At which strain along [0001] under uniaxial stress does the mean nearest-neighbour distance of WSi2 (P6_222) reach 2.596 Å, to within 0.002 Å? Calculations with PBEsol in GPAW answer the question. The available runs cover -1, 0, +1 and +2 % and nothing in between.

Starting from 0 %, the calculation gives 2.564 Å. So far the result is too low, and stretching a crystal usually moves its atoms apart. That points the search toward +1 %, where the value becomes 2.582 Å. Drawing a straight line through the last two points puts the target near +1.8 %. The closest setting we can use is +2 %, and it yields 2.597 Å. This lies close enough to the target to end the search.